Matching a required volume per atom within a set of crystals of the CsCl type

Among 10 crystals of the CsCl type, we look for one whose volume per atom is 14.9 Å³, to within 0.3 Å³. Each candidate is calculated in turn with LDA, using GPAW.

The table below gives the mean atomic mass of each candidate, which is known beforehand.

```
candidate  mean atomic mass (u)
TaMo                      138.4
GaCo                       64.3
GaRh                       86.3
CaIn                       77.4
TiMo                       71.9
RuSi                       64.6
MnAu                      126.0
LiTl                      105.7
GaIr                      131.0
HfRh                      140.7
```

Within crystals of the CsCl type, earlier results show a higher mean atomic mass mostly paired with a larger volume per atom, and this is what guides the choice here.

We begin with GaCo and obtain 11.3 Å³. Too low. Following the rule of thumb, we choose CaIn, whose mean atomic mass of 77.4 u is higher, and find 26.0 Å³. A straight line through the last two results puts the target at a mean atomic mass of about 67.5 u. Of the remaining candidates, RuSi comes nearest, at 64.6 u, and it gives 12.2 Å³. The two latest results, taken on a straight line, point to a mean atomic mass of roughly 67.1 u. We choose TiMo, whose mean atomic mass of 71.9 u is the nearest remaining, and obtain 14.9 Å³. The search ends with TiMo, whose value of 14.9 Å³ is close enough to 14.9 Å³. It took four runs.